**How the biaxial strain in the (110) plane was adjusted to set the mean nearest-neighbour distance of Ba2ZrRuO6 (P4/mmm)**

In this example we wanted to know at which biaxial strain in the (110) plane the mean nearest-neighbour distance of Ba2ZrRuO6 (P4/mmm) reached 2.204 Å, within 0.002 Å. We answered this with PET-OMat-S calculations in UPET 0.3.1. We restricted ourselves to -1.5, -0.75, 0, +0.75 and +1.5 %, because no calculations could be carried out at any other setting.

We began with a run at 0 %, which gave 2.219 Å. At this point the value was too high. We knew that stretching a crystal usually moves its atoms apart, so we chose −1.5 % as the next setting, on the side that this pointed to. It gave 2.203 Å. The value lay within the tolerance, and the search was complete after two runs. Between the runs, an interpolation gave about −1.406 % as the setting for exactly 2.204 Å.